The target is a minimum direct gap of 1.014 eV for Si (diamond), with a tolerance of 0.030 eV. The biaxial strain in the (110) plane is varied between runs, each calculated with SCC-DFTB in DFTB+ 25.1. At settings other than -1, 0, +1 and +2 %, no runs could be done.

At 0 %, the first calculation yields 1.268 eV. The result exceeds the target, and one run alone does not show which way the setting should change. A second run at +2 % gives 0.786 eV. Drawing a straight line through the two most recent results gives an estimate of about +1.1 %. At the nearest available setting, +1 %, the value is 1.034 eV. Since this value satisfies the tolerance, the search terminates after three runs.